The aim is to identify, among 10 crystals that contain bismuth, a crystal whose minimum direct gap is 1.0 eV within 0.1 eV. Calculations with optB88-vdW in SIESTA are performed on one candidate at a time. The table below gives the mean atomic mass, known in advance, for every candidate.

| candidate | structure | mean atomic mass (u) |
|---|---|---|
| Cs2AgBiBr6 | Fm-3m | 106 |
| Bi4Te5Se | R-3m | 155 |
| Ca4BiPO | I4mm | 59 |
| LaAl2BiO6 | R32 | 50 |
| ScBiTeSe2 | R3m | 108 |
| Sn2Pb4Bi2O13 | Imm2 | 81 |
| CaCdBiF | P4/nmm | 95 |
| Bi2SeO2 | I4/mmm | 106 |
| BiF5 | P6_3/mmc | 51 |
| GeBi2Te4 | R-3m | 143 |

For crystals that contain bismuth, the minimum direct gap has been found in most cases to decrease as the mean atomic mass increases, which informs the selection of the next candidate.

The search begins with BiF5, for which the calculation gives 1.4 eV. This result is too high, so a crystal with a higher mean atomic mass is taken next: Ca4BiPO, whose mean atomic mass is 59 u. It gives 1.3 eV. The last two results, taken along a straight line, suggest a mean atomic mass near 83 u. Among those not yet calculated, Sn2Pb4Bi2O13 comes closest at 81 u. Its result is 1.0 eV. With this value the search is complete, as this crystal meets the requirement.